The task: find one of 11 crystals of three elements whose formation energy is −1.74 eV/atom, within 0.08 eV/atom. We calculate candidates one by one with vdW-DF-cx in SIESTA 5.4.2.

We already know the volume per atom of every candidate from earlier calculations. Here they are.

```
candidate  structure  volume per atom (Å³)
TiCu4W3         I4mm                 13.90
ZrAl2Ru        F-43m                 15.91
GaIn3O6           R3                 12.19
HfTiN         Pmn2_1                 13.72
Zn5CdSe6        P3m1                 23.49
K3NbO8         I-42m                 15.10
GaTlSb2        P-4m2                 33.61
V2MnNi        P4/mmm                 11.72
Hf3TiN4         R-3m                 11.08
InB3Sb4        P-43m                 22.30
TaW2Mo        P4/mmm                 16.14
```

For crystals of three elements, earlier results link the two properties: when the volume per atom is larger, the formation energy is mostly higher. We choose candidates with this in mind.

We start with HfTiN. The result is −1.55 eV/atom. Too high. GaIn3O6 has a smaller volume per atom, 12.19 Å³. Its result is −1.74 eV/atom. This is the crystal we are looking for, so the search ends.